Calculations with PBEsol in GPAW 26.7.0 are used to find at which pressure the lattice parameter c of GeSb2Se4 (I-4m2) comes to 11.090 Å, within 0.005 Å. Runs could be performed at 0, 0.5, 1 and 1.5 GPa and at no other settings.

A first calculation at 0 GPa gives 11.128 Å. Here the value was too high, and pressure usually shortens the lattice parameters. The next setting chosen on that basis was 1 GPa, giving 11.055 Å. On a straight line through the two latest results, the target falls at about 0.52 GPa, and the run at 0.5 GPa, the nearest available setting, gives 11.091 Å. The result falls within the tolerance, which concluded the search.